# The share of V replaced by Ti that gives VO2 (C2/m) a chosen formation energy

This entry finds the share of V replaced by Ti at which the formation energy of VO2 (C2/m) reaches -2.684 eV/atom, within 0.030 eV/atom. Calculations with PBE in SIESTA supply each value. Runs are possible at 0, 25, 50, 75 and 100 % only.

A first run at 0 % returns -2.533 eV/atom. The first result, from a setting at the end of the range, lies above the target. The remaining settings all lie on one side, and the search picks 50 % from them. This run returns -2.852 eV/atom.

A linear estimate from the last two runs puts the target near 24 %. The run at 25 %, the closest setting available, gives -2.682 eV/atom. This result is close enough to -2.684 eV/atom, and the search ends after three runs.